YNi (Pnma): the pressure needed for a wanted lattice parameter c

I search for the pressure that brings the lattice parameter c of YNi (Pnma) to 5.17 Å ± 0.01 Å, calculating with PBEsol in SIESTA 5.4.2. Available settings: 0, 2.5, 5 and 10 GPa. Calculations at other settings are not possible.

Starting at 0 GPa, I get 5.39 Å.

My current result is too high, and pressure usually shortens the lattice parameters. I therefore chose 5 GPa and obtained 5.26 Å.

Fitting a straight line to the last two runs, I expect the target near 8.5 GPa. The run at 10 GPa, the nearest option, gives 5.17 Å.

This result lies within the tolerance of the target, and I stop after three runs.